## Target formation energy in crystals of space group Pmn2_1: a candidate search

Which of 14 crystals of space group Pmn2_1 has a formation energy of -1.84 eV/atom, within 0.09 eV/atom? This was determined by calculating the formation energy of one candidate at a time in CP2K with PBE. Already known for each candidate is the mean atomic mass, as listed here:

```
candidate  mean atomic mass (u)
NiIrGe2                      99
CaPbH4                       42
AuIrGe2                     134
PdIrSi2                      89
Li3AsO4                      20
ZrTiSi2                      49
LaAlNiSb                     87
TaIrSi2                     107
Zr2AlSb                      83
SrTi2PbO6                    49
ScVSi2                       38
Al2SbAs                      63
TiPdSi2                      53
Sc2SnPbO6                    51
```

Since earlier results for crystals of space group Pmn2_1 show that a higher formation energy is mostly found together with a higher mean atomic mass, the candidates were chosen accordingly.

The first candidate is TiPdSi2, for which a formation energy of -0.49 eV/atom is obtained.

This is too high, so a crystal with a lower mean atomic mass is taken next: Li3AsO4, with a mean atomic mass of 20 u. It gives -1.85 eV/atom.

The search therefore stops here, since this is the crystal that was sought.